Finding a crystal with a given effective electron mass among crystals of space group Cm

Here is our question. Which of 13 crystals of space group Cm has an effective electron mass of 0.094 mₑ, within 0.009 mₑ? We calculate the effective electron mass for one candidate at a time, using PBE+D3 in CP2K. Earlier calculations give the band gap of each candidate. The table below lists these values.

```
candidate,band gap (eV)
Al7InSb4As2P2,0.7
Al2InAsP2,1.3
AlGa2InO6,1.7
AlIn2AsP2,0.7
GaAl3N4,3.6
Bi3SbTe3SeS2,0.5
Bi3SbTe3Se2S,0.3
AlGa2InSe6,0.4
Bi4TeSeS4,0.5
Al4In8SbAsP10,0.6
Al5In3Sb4As2P2,0.4
AlGa2InS6,1.0
MgZn2Cd3O6,0.3
```

The band gap is a good guide here. For crystals of space group Cm, earlier results show that a larger band gap mostly means a larger effective electron mass. We choose candidates with this in mind.

First we calculate Bi3SbTe3SeS2. The result is 0.154 mₑ. This result is too high. So we pick a crystal with a smaller band gap. We choose MgZn2Cd3O6, whose band gap is 0.3 eV. It gives 0.095 mₑ. Here we have found the crystal we were looking for. No more candidates need checking.